# Searching among crystals of space group R3m for a chosen Debye temperature

The task is to find, among 14 crystals of space group R3m, a crystal with a Debye temperature of 252.4 K, within 20.0 K. We calculate the Debye temperature for one candidate after another, with MACE-MPA-0 in MACE. We already know the mean atomic mass of each crystal, and the table gives these values.

```
candidate     mean atomic mass (u)
ScAlIn2N4                       45
Co2Ni2PtSi10                    47
Bi5Sb3                         176
GaIn4As2P3                      77
TiCrC                           37
TaNb2AlCo8                      72
Si5Ge4C                         44
Al5AsP3N                        32
Li4ZnAg2Sn                      53
Cd7Se2S5                        79
Cd2Pb3SeS4                     105
Mg3Cu4O7                        31
Si6PbC7                         33
LuTlSeS                        123
```

Among crystals of space group R3m, a higher mean atomic mass has mostly gone together with a lower Debye temperature in earlier results. This helps us decide which candidate to try next. The calculation for Mg3Cu4O7 comes first and gives 347.0 K. This is too high, so we turn to a crystal with a higher mean atomic mass: Li4ZnAg2Sn, whose mean atomic mass is 53 u. It gives 256.6 K. The result lies within the tolerance, which makes this the crystal sought. No further candidates need to be checked.